Our target is an effective electron mass of 1.15 mₑ, within 0.05 mₑ, among 10 crystals of three elements. The effective electron mass is calculated one crystal at a time with AM05 in SIESTA. Before these calculations, the crystal structures were relaxed with a different method, r2SCAN. We start from known values. Earlier calculations give the following band gaps:

```
candidate  structure  band gap (eV)
HfTiO4        Pmc2_1          2.725
Ba3In2O6      I4/mmm          0.981
Hf3Si3N8          C2          1.746
In2Ge3O6      I4/mmm          0.605
Ba3SeS2        P-3m1          2.280
LaSc3O6         Imm2          3.520
Tl2CO3          C2/m          2.269
HfZnN2      I4_1/amd          1.036
SnSiO4          P2_1          2.449
Mg2Zn3O5          Cm          1.740
```

Among crystals of three elements, a larger band gap mostly goes with a larger effective electron mass, according to earlier results. That helps us pick the next candidate. Our first calculation, for HfTiO4, gives 1.51 mₑ. The value is too high. Going to a smaller band gap, the next candidate is Tl2CO3 at 2.269 eV, giving 0.50 mₑ. The last two results, joined by a straight line, suggest a band gap of about 2.562 eV. Nearest among the rest is SnSiO4 with 2.449 eV, and it comes out at 0.56 mₑ. Let's close this search. Our rule and the runs so far tell us the right crystal should sit between 2.449 eV and 2.725 eV in band gap. There is no remaining candidate in that interval. Of everything we computed, HfTiO4 came closest, with 1.51 mₑ.